Strain along [1-100] under uniaxial stress as a means of setting the mean nearest-neighbour distance of MgScPtSi (P6_3mc)

The question addressed here is what strain along [1-100] under uniaxial stress gives MgScPtSi (P6_3mc) a mean nearest-neighbour distance of 2.6135 Å, allowing a deviation of 0.0040 Å. It is answered by calculations with PET-MAD-S 1.6 in UPET. The available settings are limited to -4.5, -3, -1.5 and 0 %.

Starting at −3 %, the calculation returns 2.5868 Å. So far the value is too low. It is known that stretching a crystal usually moves its atoms apart. The search therefore continues with 0 %, and the result is 2.6405 Å. A straight line through the last two runs reaches the target at about −1.5 %. The nearest available setting, −1.5 %, gives 2.6129 Å. The tolerance is satisfied with this run, which concludes the search after three runs.

All of the runs discussed so far are collected in the table below, in chronological order.

| strain (%) | mean nearest-neighbour distance (Å) |
|---|---|
| −3 | 2.5868 |
| 0 | 2.6405 |
| −1.5 | 2.6129 |